## On the strain along [001] under uniaxial stress required for a given band gap of WMoTeSe3 (Cm)

For WMoTeSe3 (Cm), the strain along [001] under uniaxial stress is sought at which the band gap equals 1.270 eV within a tolerance of 0.009 eV. The calculations are done with GLLB-SC in GPAW. All calculations use crystal structures that had previously been relaxed with r2SCAN+rVV10. The settings for which runs can be made are limited to -1, 0, +1 and +2 %. Values between or beyond these cannot be calculated.

The initial calculation at 0 % yields 1.323 eV. This exceeds the target. To learn which way to go, a second run is made at +1 %, which gives 1.266 eV. The target is thus met within the tolerance, and the search concludes after two runs.